Among 11 crystals that contain magnesium, the one with a minimum direct gap of 2.9 eV, within 0.1 eV, is sought. Candidates are calculated one after another with PBEsol, using FLEUR. These calculations used structures relaxed in advance with r2SCAN.

The table below lists each candidate together with its mean atomic mass, which is already known.

\begin{tabular}{lrr}
\hline
candidate & structure & mean atomic mass (u) \\
\hline
Mg2Zn3TeS4 & R3m & 50 \\
MgSiO3 & R3c & 20 \\
SrMgTe2 & R-3m & 92 \\
CsMgBi & P4/nmm & 122 \\
MgSe & zinc blende & 52 \\
MgHfN2 & I4\_1/amd & 58 \\
MgCdSeS & Pmm2 & 62 \\
MgZnO2 & P4/mmm & 30 \\
SrMgSe2 & P4/mmm & 67 \\
Mg5ZnS6 & C2/m & 32 \\
Mg3Zn2O5 & Immm & 28 \\
\hline
\end{tabular}

Earlier results for crystals that contain magnesium show that a higher mean atomic mass mostly goes with a smaller minimum direct gap. This tendency guided the choice of candidates. The first candidate is Mg2Zn3TeS4, with a calculated minimum direct gap of 0.2 eV. To raise the result, a candidate with a lower mean atomic mass is selected: MgSiO3 (20 u), giving 5.6 eV. A straight line through the last two results puts the target at a mean atomic mass of about 35 u. Of the remaining candidates, Mg5ZnS6 comes nearest, with 32 u, and gives 2.1 eV. The value falls short of the target. The next candidate therefore has a lower mean atomic mass: Mg3Zn2O5, at 28 u, which gives 3.0 eV. This crystal is therefore the one sought.